We determine the biaxial strain in the (0001) plane at which the mean nearest-neighbour distance of SiGe (P3m1) reaches 2.412 Å to within 0.001 Å, using MACE-MPA-0 calculations performed with MACE 0.3.16. Calculations could be carried out only at 0, +1, +2 and +3 %.

A first calculation is made at 0 %, giving 2.399 Å.

The current value is too low. As stretching a crystal usually moves its atoms apart, the appropriate next setting is +2 %, for which the calculation returned 2.412 Å. The result agrees with the target of 2.412 Å within the tolerance, which concludes the search.